# Energy above the undeformed crystal of TiO2 (anatase) as a function of biaxial strain in the plane normal to [001]

For TiO2 (anatase), the biaxial strain in the plane normal to [001] is adjusted until the calculated energy above the undeformed crystal lies within 0.8 meV/atom of 2.6 meV/atom. All runs use PBEsol in the unnamed code. The set of permitted settings is restricted to -3, -2.4, -1.8, -1.2 and -0.6 %.

The search begins at -1.8 %, where the value obtained is 6.3 meV/atom.
It is known that the energy rises as the crystal is deformed further. With the present value too high, the next run uses -0.6 % and gives 0.7 meV/atom.
The target lies between the results at -1.8 % and -0.6 %, so the next run is at -1.2 %, between the two. It gives 2.8 meV/atom.
The deviation from 2.6 meV/atom is within the tolerance. The search is complete after three runs.

A complete record of the runs, in the order carried out, is given below.

| strain (%) | energy above the undeformed crystal (meV/atom) |
|---|---|
| -1.8 | 6.3 |
| -0.6 | 0.7 |
| -1.2 | 2.8 |